## Worked example: choosing from crystals with the Heusler structure by mean nearest-neighbour distance

The task is to find, among 9 crystals with the Heusler structure, a crystal whose mean nearest-neighbour distance is 2.6287 Å within 0.0030 Å. Each candidate is calculated in turn with LDA, using GPAW 26.7.0.

The known mean atomic masses of the candidates are these.

```
candidate	mean atomic mass (u)
Ti2NiMo	63
TiNi2Sn	71
Al2NiAg	55
HfNi2Sn	104
RuWGe2	108
FeIr2Sn	140
LiAg2Sb	86
VGaPt2	128
ZrNi2Sn	82
```

Among crystals with the Heusler structure, a higher mean atomic mass has mostly gone with a larger mean nearest-neighbour distance in earlier results, and this guides which candidate to try.

Take FeIr2Sn first. Its calculated mean nearest-neighbour distance is 2.6644 Å. Since the value is too high, we choose VGaPt2, with a lower mean atomic mass of 128 u, and obtain 2.6460 Å. A linear estimate from the last two results points to a mean atomic mass of roughly 117 u. Among those not yet tried, RuWGe2 lies nearest with 108 u, and we obtain 2.6283 Å. This crystal is therefore the one we wanted, found after three runs.